The aim was to find which of 9 crystals of space group I-42d that contain selenium has a minimum optical phonon frequency of 44.17 cm⁻¹, within 1.00 cm⁻¹. Candidates were calculated one after another using PET-OMat-S in UPET. The mean nearest-neighbour distance of each candidate is known from earlier calculations and is listed below.

\begin{tabular}{lr}
\hline
candidate & mean nearest-neighbour distance (Å) \\
\hline
InCuSe2 & 2.496 \\
TlCuSe2 & 2.512 \\
GaCuSe2 & 2.439 \\
AlCuSe2 & 2.430 \\
AlAgSe2 & 2.487 \\
ScCuSe2 & 2.490 \\
InAgSe2 & 2.653 \\
Hg2SeS & 2.632 \\
LiGaSe2 & 2.475 \\
\hline
\end{tabular}

The search is guided by a trend seen in earlier results for crystals of space group I-42d that contain selenium. In these, a larger mean nearest-neighbour distance is mostly accompanied by a lower minimum optical phonon frequency. The first calculation, for GaCuSe2, gave 59.53 cm⁻¹. To lower the result, the next candidate needed a larger mean nearest-neighbour distance. TlCuSe2, with 2.512 Å, gave 44.62 cm⁻¹. It is therefore the crystal that was looked for. The search required two runs.